The question was which of 11 crystals of space group Cm had a density of 3.9 g/cm³, within 0.1 g/cm³. The density was calculated with PBE+D3(BJ) in VASP, one candidate at a time.

Already known for all candidates was the mean atomic mass, as shown in the following table.

```json
[
  {"candidate": "ScVAs2I2", "mean atomic mass (u)": 83.26},
  {"candidate": "BiSb3Te5S", "mean atomic mass (u)": 124.43},
  {"candidate": "W3MoS8", "mean atomic mass (u)": 75.33},
  {"candidate": "GaCuBr2Cl2", "mean atomic mass (u)": 60.66},
  {"candidate": "Mo4Se5S3", "mean atomic mass (u)": 72.90},
  {"candidate": "MoSnSe2S2", "mean atomic mass (u)": 72.79},
  {"candidate": "HfSnTeSe3", "mean atomic mass (u)": 110.29},
  {"candidate": "TaMo3TeS7", "mean atomic mass (u)": 68.40},
  {"candidate": "VInP2Cl2", "mean atomic mass (u)": 49.77},
  {"candidate": "BiSb3Te3Se2S", "mean atomic mass (u)": 114.71},
  {"candidate": "Ga3In3Se4S2", "mean atomic mass (u)": 77.80}
]
```

Earlier results for crystals of space group Cm had shown that those with a higher mean atomic mass mostly had a higher density, and this guided the choice.

1. The first candidate was HfSnTeSe3, whose density came out at 6.8 g/cm³.
2. Too high a value led to GaCuBr2Cl2, whose mean atomic mass of 60.66 u was lower. The calculation gave 4.4 g/cm³.
3. By a linear estimate through the last two results, the target lay at a mean atomic mass of about 50.32 u. Of those not yet calculated, VInP2Cl2, at 49.77 u, came closest. It gave 3.5 g/cm³.

The search ended without a match. Taken together with the rule that had guided it, the results indicated that the desired crystal would have its mean atomic mass between 49.77 u and 60.66 u, yet none of the candidates still untried fell within that range. The nearest value obtained was that of VInP2Cl2, at 3.5 g/cm³.